This search uses PBEsol in Quantum ESPRESSO 7.5 to calculate the minimum direct gap of 11 films with (110) faces, one at a time, until one comes to 4.473 eV within 0.080 eV. For every candidate, earlier calculations provide the mean nearest-neighbour distance, listed below.

```
candidate	crystal structure	film	mean nearest-neighbour distance (Å)
MgSe(110)	zinc blende	12.6 Å	2.53
Mg2ZnCdO4(110)	P4mm	6.6 Å	2.10
Cu5Cl3F2(110)	–	9 Å, F at the surface	2.10
GaN(110)	–	11 Å, Ga at the surface	1.91
ZrSiO4(110)	I4_1/amd	9.4 Å	1.72
CdZnS2(110)	I-42d	7.9 Å	2.33
YInP2(110)	–	8 Å, Y at the surface	2.61
InP(110)	zinc blende	16.6 Å	2.53
BaTe(110)	rock salt	12.3 Å	3.40
PbTe(110)	rock salt	9.1 Å	3.04
SnPbTe2(110)	P4/mmm	12.7 Å	3.00
```

Earlier results for films with (110) faces show that those with a larger mean nearest-neighbour distance mostly have a smaller minimum direct gap, which helps guide the choice.

First up is MgSe(110), which gives 2.695 eV.

The result is below the target. Moving to a smaller mean nearest-neighbour distance, we try ZrSiO4(110) (1.72 Å), which gives 4.431 eV.

That is a match, which ends the search after two runs.